I am searching 13 crystals that contain cadmium for a shear modulus of 21 GPa, within 1 GPa, calculating one candidate at a time with PBE in VASP. Earlier calculations give the following mean nearest-neighbour distances for the candidates:

\begin{tabular}{lrr}
\hline
candidate & structure & mean nearest-neighbour distance (Å) \\
\hline
Li2CdSiTe4 & I-4 & 2.647 \\
Li2CdPt & F-43m & 2.766 \\
CdFeCo2 & Heusler & 2.584 \\
CdTe & zinc blende & 2.866 \\
Y2CdSe4 & spinel & 2.748 \\
Zn4CdSeS4 & R3m & 2.395 \\
Li2ZnCdAs2 & P-4m2 & 2.647 \\
CdAg & WC type & 2.981 \\
MgCd2Se3 & P6\_3mc & 2.641 \\
Cs2CdHgF6 & Fm-3m & 2.476 \\
Cd2TeS & R3m & 2.645 \\
Ga2CdO4 & spinel & 2.061 \\
Cd4TeS3 & Pmm2 & 2.609 \\
\hline
\end{tabular}

Earlier results for crystals that contain cadmium show that those with a larger mean nearest-neighbour distance mostly have a lower shear modulus. I use this to choose the next candidate.

The first candidate is CdFeCo2, and its shear modulus comes out as 43 GPa. Too high. I moved to CdAg, whose mean nearest-neighbour distance is larger (2.981 Å), and got 21 GPa. CdAg comes out at 21 GPa, which meets the target of 21 GPa.